Which of 13 crystals of space group Imm2 has a shear modulus of 78.60 GPa, within 3.00 GPa? Candidates are calculated one at a time with SevenNet-0 in SevenNet.

Previous calculations give the mean nearest-neighbour distance of all candidates. They are shown in the following table.

```
candidate   mean nearest-neighbour distance (Å)
YScGaN3                                   2.217
ScTa2AlO8                                 1.967
ZrHfW2Mo2                                 2.839
LuScTa2O8                                 2.006
YSc2In2N5                                 2.305
CsRbPdIBr5                                2.833
AlGa2SbAs2                                2.525
YInN2                                     2.363
ZnHg2Te2S                                 2.659
Sc2Al2GaP5                                2.411
Ga5Sb4As                                  2.615
Si7C3                                     1.994
Nb2PbS                                    2.572
```

For crystals of space group Imm2, earlier results link the mean nearest-neighbour distance to the shear modulus. Those with a larger mean nearest-neighbour distance mostly have a lower shear modulus. The search makes use of this trend. The first candidate is ScTa2AlO8, with a shear modulus of 92.03 GPa. Too high a result calls for a larger mean nearest-neighbour distance. The candidate LuScTa2O8, at 2.006 Å, gives 78.05 GPa. This crystal meets the target within the tolerance. The search is complete.